The biaxial strain in the (0001) plane is sought at which LaY (WC type) has a density of 5.624 g/cm³, with a tolerance of 0.010 g/cm³. Calculations with PET-OMAD-S in UPET decide the question. Only the settings 0, +1.2, +2.4 and +3.6 % can be computed.

The first run, at 0 %, gives 5.769 g/cm³.

It is known that stretching a crystal usually lowers its density. With the present value too high, the next run uses +2.4 % and gives 5.620 g/cm³.

The result lies within the tolerance, so the search ends here.